Finding the biaxial strain in its plane that gives MnBi2Te4 (single layer) a chosen film height

Using PBEsol in GPAW 26.7.0, we look for the biaxial strain in its plane that brings the film height of MnBi2Te4 (single layer) to 10.668 Å, within 0.010 Å. The runs can only be made at the following settings: -0.8, 0, +0.8 and +1.6 %.

At 0 %, the first run gives a value of 10.763 Å.

This is too high, and a single run does not show which way to go. So a second run is made at −0.8 %. It gives 10.854 Å.

From the last two runs, a linear estimate gives about +0.84 %. The run at +0.8 %, the nearest setting available, yields 10.669 Å.

This is within the tolerance, so the search ends after three runs.